At which thickness of a film with (10-10) faces does the minimum direct gap of AlP (wurtzite) reach 1.821 eV, within 0.002 eV? Calculations with PBEsol in GPAW answer this. Calculations are available only at the following settings: 6.7, 10, 13.4 and 16.7 Å.

We start at 16.7 Å and obtain 1.816 eV.

Since the first run already sat at one end of the range of settings and its value was too low, the remaining candidates all lie on one side of it. Of these, 13.4 Å comes next, and it gives 1.820 eV.

This is within the tolerance of the target, so the search ends here.